The question is what pressure brings the lattice parameter c of Ti2InC (P6_3/mmc) to 13.76 Å, give or take 0.02 Å. It is settled by PBEsol calculations in GPAW. No setting other than 0, 2.5, 5, 7.5 and 10 GPa can be run.

At 0 GPa, the first calculation gives 14.01 Å. The value so far is too high. Since pressure usually shortens the lattice parameters, the next setting is 5 GPa, on the side this points to. It gives 13.84 Å. The last two runs, joined by a straight line, point to about 7.4 GPa. The run is made at 7.5 GPa, the nearest setting, and gives 13.76 Å. That meets the target of 13.76 Å within the tolerance, so no further runs are needed.

The runs so far, listed in the order in which they were carried out.

| pressure (GPa) | c (Å) |
|---|---|
| 0 | 14.01 |
| 5 | 13.84 |
| 7.5 | 13.76 |